## Candidate search by mean nearest-neighbour distance across crystals that contain lead

Target: a mean nearest-neighbour distance of 2.7348 Å, within 0.0600 Å, among 12 crystals that contain lead. Each candidate is calculated in turn with rev-vdW-DF2 in CP2K. For guidance, the table gives the already known mean atomic mass of every candidate.

```
candidate  structure  mean atomic mass (u)
PbI2            P3m1                   154
TiPbSe2S2       P3m1                    80
PbC3           P-4m2                    61
Ag2PbPI         P3m1                   116
Ge7Sn3Pb2         Cm                   107
Pb5Te4Se      I4/mmm                   163
Mg3PbSe4       P-43m                    74
LaSnPb2       P4/mmm                   168
SrPbBr4       P4/nmm                   102
PbH3F           Pnma                    46
Ba2PbO4       I4/mmm                    78
Ag2PbBiI        P3m1                   152
```

Among crystals that contain lead, a higher mean atomic mass has mostly gone with a larger mean nearest-neighbour distance in earlier results, and the search uses this as a guide.

First up is PbC3, at 1.8608 Å. That is too low, so a crystal with a higher mean atomic mass is next: Ag2PbPI, with a mean atomic mass of 116 u. It gives 2.7138 Å. That matches the target of 2.7348 Å, and the search ends after two runs.